For Ba2ZrTiO6 (P4mm), we look for the biaxial strain in the (001) plane that brings the minimum direct gap to 2.349 eV, allowing a tolerance of 0.020 eV. Each run is an r2SCAN+rVV10 calculation in VASP. The crystal structures were not relaxed with the same method. That step had already been done with PBE. The settings open to us are limited to -3.6, -2.4, -1.2 and 0 %, so only these can be considered.

A first run at -3.6 % gives a value of 2.780 eV. Too high at the first, end-of-range setting. That leaves settings on one side only. The next, -2.4 %, gives 2.651 eV.

Fitting a straight line to the last two points, we expect the target at roughly +0.4 %. The closest available choice, 0 %, yields 2.345 eV. This value is close enough to the target, so the search is finished.